For RuCl2O (single layer) we set out to find the biaxial strain in its plane at which its work function reaches 5.685 eV, within 0.010 eV, by calculation with PBEsol in GPAW 26.7.0. All calculations start from structures that had previously been relaxed with PBE. Our runs are restricted to -1, 0, +1 and +2 %, which means any answer must come from among these points.

A first run at +1 % yielded 5.819 eV.

Since the value was above the target and one run alone gave no indication of direction, we tried −1 % next and obtained 5.690 eV.

That is close enough to the target of 5.685 eV, and no further runs were needed.